**Search over biaxial strain in the (001) plane for a prescribed volume per atom in W2MoSi3Ge3 (Cm)**

Calculations with SevenNet-l3i5 in SevenNet were used to find the biaxial strain in the (001) plane that brings the volume per atom of W2MoSi3Ge3 (Cm) to 14.553 Å³ within 0.030 Å³. The computed settings are restricted to -1.5, -0.75, 0, +0.75 and +1.5 %.

A first run was made at −1.5 %. It gives 14.315 Å³. Because stretching a crystal usually gives it more volume and the present value is too low, setting 0 % was taken next. It gave 14.570 Å³.

The deviation from the target of 14.553 Å³ is within the tolerance, and the search ends after two runs. An interpolation between the runs gives about −0.100 % as the setting for exactly 14.553 Å³.